Finding the biaxial strain in the (0001) plane that gives Al2In3As5 (R3m) a desired mean nearest-neighbour distance

To find out which biaxial strain in the (0001) plane gives Al2In3As5 (R3m) a mean nearest-neighbour distance of 2.5216 Å, within 0.0010 Å, we carry out a series of PET-OMAD-S+D3(BJ) calculations in UPET 0.3.1. Calculations are available only at the following settings: -1, 0, +1 and +2 %.

The first run, at 0 %, gives 2.5126 Å.

With the result too low, we can rely on a simple physical fact: stretching a crystal usually moves its atoms apart. The setting that this suggests next is +2 %, and it gives 2.5296 Å.

From a linear estimate based on the last two runs, the target should be reached near +1.1 %. The closest setting we can use is +1 %, and it yields 2.5210 Å.

That is close enough to the target of 2.5216 Å, and the search stops.